### Tuning the film height of GaTe (single layer) by biaxial strain in its plane

The question is which biaxial strain in its plane gives GaTe (single layer) a film height of 4.969 Å, allowing a deviation of 0.004 Å. I answer it with GPAW, at the PBE level. Calculations can be done at 0, +0.8, +1.6 and +2.4 % and at no other settings.

I start at 0 % and obtain 5.025 Å.

I began at an extreme setting, and the value came out too high. That leaves the settings on a single side, and of these I take +1.6 % next. The result is 4.968 Å. This result lies close enough to 4.969 Å, and the search ends after two runs.